The minimum direct gap of Ge3SnSe2S2 (Pm) is to be brought to 0.90 eV, with a tolerance of 0.01 eV, by varying the biaxial strain in the (001) plane. All values are obtained from rev-vdW-DF2 calculations in VASP. It is assumed that runs are possible at -1.5, 0, +1.5 and +3 % and at no other settings.

A starting value of 1.01 eV is obtained at 0 %. A value above the target is obtained, and a second point is needed to see the trend. At +3 %, the result is 1.06 eV.

The last step went the wrong way, so the setting is moved to the other side, to -1.5 %. This gives 0.89 eV. This value is accepted, as it lies within the tolerance of the target. Interpolation between the calculated points places exactly 0.90 eV at roughly -1.38 %.

In the table that follows, the runs are reproduced in the sequence in which they were carried out.

```
strain (%)  minimum direct gap (eV)
0                              1.01
3                              1.06
-1.5                           0.89
```